This entry determines the pressure at which InCuTeO (Pmm2) attains a volume per atom of 20.161 Å³, within a tolerance of 0.030 Å³. The calculations use PET-OMAD-S and were run in UPET 0.3.1. Only the settings 0, 0.5, 1 and 2 GPa are accessible to calculation.

The initial run is made at 2 GPa. It gives 19.761 Å³. The next run uses 1 GPa and gives 20.016 Å³. This setting was chosen because the value so far was too low, and pressure lowers the volume per atom.

According to a straight line through the last two points, the target lies at about 0.43 GPa. Of the available settings, 0.5 GPa is nearest. It yields 20.156 Å³. The result is thus close enough to the target, and the search is complete after three runs.